The task was to find a crystal with a density of states near the Fermi level of 0.305 states/eV per atom, within 0.040 states/eV per atom, among 16 films that contain vanadium. Calculations used PBE in GPAW 26.7.0, one crystal after another. We started from earlier results. The table gives the mean nearest-neighbour distance for each candidate.

\begin{tabular}{lrrr}
\hline
candidate & crystal structure & film & mean nearest-neighbour distance (Å) \\
\hline
VWSi4(110) & C2/m & 5.9 Å & 2.5104 \\
ScVSi4(110) & F222 & 8.4 Å & 2.5047 \\
TiVO4(100) & I-4m2 & 3.8 Å & 1.8203 \\
VGeO4(010) & Cmmm & 12.9 Å & 1.8713 \\
Ta2V3Si(10-10) & P6\_3/mmc & 8.6 Å & 2.5390 \\
Ta2VSi6(001) & C222 & 19.6 Å & 2.5433 \\
VCoCu(100) & I4mm & 4.5 Å & 2.3714 \\
VWSi2Ge2(010) & Cmmm & 4.0 Å & 2.5491 \\
Hf5Nb3V2C10(11-20) & – & 8 Å, V at the surface & 2.1277 \\
VReSi4(100) & C2/m & 7.7 Å & 2.5259 \\
TiVGe4(110) & F222 & 6.5 Å & 2.5295 \\
TaVP2(100) & Imm2 & 6.5 Å & 2.3714 \\
VAs(100) & Pnma & 11.7 Å & 2.4661 \\
V2AlC(10-10) & P6\_3/mmc & 10.1 Å & 2.1728 \\
Nb3V2Cr(010) & – & 14 Å, Cr at the surface & 2.6224 \\
VSi2(0001) & P6\_422 & 4.2 Å & 2.4547 \\
\hline
\end{tabular}

We relied on a trend seen in films that contain vanadium. Where the mean nearest-neighbour distance was larger, the density of states near the Fermi level was mostly higher too. The next candidate was picked on that basis.

1. VReSi4(100) was calculated first. The density of states near the Fermi level was 0.688 states/eV per atom.
2. That was too high. So a crystal with a smaller mean nearest-neighbour distance came next: Hf5Nb3V2C10(11-20), with 2.1277 Å. It gave 0.300 states/eV per atom.

That result lay within the tolerance. This was the crystal looked for, found after two runs.